For SrHfAl2O6 (P4/mmm), which pressure gives a lattice parameter a of 3.7136 Å? A result within 0.0020 Å counts. We find out with MACE-MPA-0 in MACE 0.3.16. The calculations can be done at 0, 1.5, 3 and 6 GPa. No other settings are available.

Our first setting is 0 GPa. It gives 3.7226 Å.

With the value too high, we look to what we know: pressure usually shortens the lattice parameters. This points to 1.5 GPa, which gives 3.7125 Å. This is close enough to the target of 3.7136 Å, and we stop after two runs.